# Finding the pressure that gives Co2NiIr (P4/mmm) a target mean nearest-neighbour distance

At which pressure does the mean nearest-neighbour distance of Co2NiIr (P4/mmm) come to 2.54 Å, within 0.01 Å? Calculations with MACE-MPA-0 in MACE answer the question. Runs exist only at the following settings: 0, 4, 8, 12 and 16 GPa.

A first run at 12 GPa returns 2.49 Å. The current value is too low, and pressure usually brings the atoms closer together. The search therefore continues with 4 GPa, where it finds 2.52 Å.

A linear estimate from the last two runs puts the target near -1.3 GPa. We run at 0 GPa, the closest setting available, and obtain 2.54 Å. The result is close enough to the target, and no further run is needed.